At which biaxial strain in the (001) plane does the mean nearest-neighbour distance of Si3Ge3N8 (C2) reach 1.777 Å, within 0.001 Å? Calculations with SevenNet-0 in SevenNet are used to answer this. Calculations are available at -1.6, -0.8, 0, +0.8 and +1.6 % and at no other settings.

A first calculation is made at -0.8 % and returns 1.766 Å. So far the result is too low. It is known that stretching a crystal usually moves its atoms apart, and this points the search toward +0.8 %. The value there is 1.777 Å. With this result inside the tolerance, the search stops here, having taken two runs.